### Share of Zr replaced by Nb as a means to set the lattice parameter a of ZrC (rock salt)

The aim here is to find the share of Zr replaced by Nb that gives ZrC (rock salt) a lattice parameter a of 4.4993 Å, within 0.0100 Å. All runs use PBEsol, in Quantum ESPRESSO. The available runs are limited to 0, 25, 50, 75 and 100 %.

Starting at 0 %, the value is 4.6677 Å.

Too high a result at the end of the range leaves only one direction open. The first run gave such a result. The next run therefore uses 50 %. It yields 4.5509 Å.

By a linear estimate from the last two runs, the target lies at about 72 %. The next run is at 75 %, the closest setting. It gives 4.4970 Å.

With this, the target is reached. Three runs were needed in total.